# Searching among point defects in crystals that contain oxygen for a crystal with a chosen change in volume per atom

Among 10 point defects in crystals that contain oxygen, one with a change in volume per atom of 1.01 % within 0.20 % is sought. The calculations use r2SCAN in VASP, one candidate at a time.

From earlier calculations, distance to the site's neighbours is already known for each candidate:

| candidate | crystal structure | defect | mean distance to neighbours (Å) |
|---|---|---|---|
| TiSiN2O | P2_1 | 25% Sc | 2.050 |
| HfSiO4 | I4_1/amd | Pb-doped, cell of 36 atoms | 2.251 |
| AlAgO2 | P6_3/mmc | 6.25% S | 2.253 |
| Mg3ZnO4 | P3m1 | In-doped, cell of 32 atoms | 2.118 |
| Cu2O | Pn-3m | 12.5% N | 1.804 |
| In2CdO4 | spinel | Ga-doped, cell of 56 atoms | 2.036 |
| LaCrO3 | R-3c | Co-doped, cell of 40 atoms | 2.000 |
| SnO2 | P4_2/mnm | Cu-doped, cell of 24 atoms | 1.976 |
| MgZn2CdO4 | Pm | 25% N | 2.058 |
| SrTiO3 | cubic perovskite | Si-doped, cell of 40 atoms | 1.844 |

In earlier results for point defects in crystals that contain oxygen, distance to the site's neighbours and change in volume per atom mostly rise together: a larger distance to the site's neighbours goes with a larger change in volume per atom. This guides the choice.

A first calculation on In-doped Mg3ZnO4 yields 2.85 %. Too high. Next is Si-doped SrTiO3, whose distance to the site's neighbours of 1.844 Å is smaller, with a result of -2.30 %. Next, Ga-doped In2CdO4 is chosen, since its distance to the site's neighbours of 2.036 Å lies nearest to the 2.020 Å given by a straight line through the last two results. It gives -1.22 %. The value lies below the target. A candidate with a larger distance to the site's neighbours is needed. MgZn2CdO4 with 25% N, at 2.058 Å, gives 0.53 %. After four runs, the search has not found the wanted crystal. The results so far, together with the rule that guided the search, place its distance to the site's neighbours between 2.058 Å and 2.118 Å, yet none of the untried candidates falls in that range. The closest result came from MgZn2CdO4 with 25% N, with 0.53 %.